We sought the strain along [001] under uniaxial stress at which the volume per atom of TaNO (P2_1/c) reaches 10.846 Å³ within 0.009 Å³, using CHGNet 0.3.0 calculations in the chgnet package. Calculations are available only at the following settings: -3.6, -2.4, -1.2 and 0 %.

At 0 %, the calculation gives 10.953 Å³. Because stretching a crystal usually gives it more volume, a value that is too high indicates on which side the target lies. The next run was therefore made at −1.2 % and yielded 10.898 Å³.

A straight line through the last two runs reaches the target at about −2.3 %. The nearest available setting, −2.4 %, gives 10.844 Å³. With the target of 10.846 Å³ reproduced within the tolerance, the search is complete.

For reference, all calculations are collected below in the sequence in which they were carried out.

```
strain (%)  volume per atom (Å³)
0                         10.953
−1.2                      10.898
−2.4                      10.844
```